The band gap of crystals that contain fluorine and the search for a match

Among 11 crystals that contain fluorine, we seek one whose band gap is 6.805 eV, within 0.200 eV. Calculations with PBE0@PBE in GPAW check the candidates one at a time. These calculations start from structures that were already relaxed with r2SCAN.

We already know the mean atomic mass of all candidates. Here it is.

| candidate | structure | mean atomic mass (u) |
|---|---|---|
| KInAg2F6 | Fm-3m | 48.4 |
| CsAsF6 | R-3 | 40.2 |
| Tl2SiF6 | Fm-3m | 61.2 |
| KNa2InF6 | Fm-3m | 31.4 |
| Tl3GeF7 | P4/mbm | 74.4 |
| CaF2 | Pmc2_1 | 26.0 |
| NaZnF3 | Pnma | 29.1 |
| KHF2 | I4/mcm | 19.5 |
| BaClF | P4/nmm | 63.9 |
| ZnAgF3 | Pnma | 46.0 |
| RbIn2MoF6 | Fm-3m | 52.5 |

For crystals that contain fluorine, earlier results point one way. When the mean atomic mass is higher, the band gap is mostly smaller. That helps decide which candidate to try.

For NaZnF3, the first candidate, the band gap is 7.247 eV. The result is above the target. We turn to a crystal with a higher mean atomic mass: KNa2InF6, at 31.4 u. Its result is 7.268 eV. This goes the wrong way. KNa2InF6 did not follow the trend, which shows that the mean atomic mass alone does not decide. We continue. To bring the value down, we need a higher mean atomic mass. CsAsF6 has 40.2 u and gives 9.133 eV. CsAsF6 breaks the rule of thumb. Its result is further from the target. Other things besides the mean atomic mass matter. The search continues. To bring the value down, we need a higher mean atomic mass. Tl2SiF6 has 61.2 u and gives 6.752 eV. This crystal is the one that was sought, and the search stops.